For CrPtTe4 (P2/m), the mean nearest-neighbour distance depends on the pressure. The aim is to find the setting that gives 2.682 Å within a tolerance of 0.003 Å, and rev-vdW-DF2 calculations in VASP are used for this. It is assumed that runs are possible at 0, 2, 4 and 8 GPa and at no other settings.

A starting value of 2.700 Å is obtained at 0 GPa. The next setting is fixed by the observation that pressure usually brings the atoms closer together. As the present value is too high, the run is made at 4 GPa. It gives 2.667 Å. Drawing a straight line through the two most recent results places the target at about 2.2 GPa. The calculation is carried out at 2 GPa, the setting closest to this, giving 2.683 Å. This is within the tolerance, and the search is ended.

A summary of all runs is given in the following table, arranged in the order in which they were made.

```
pressure (GPa)  mean nearest-neighbour distance (Å)
0                                             2.700
4                                             2.667
2                                             2.683
```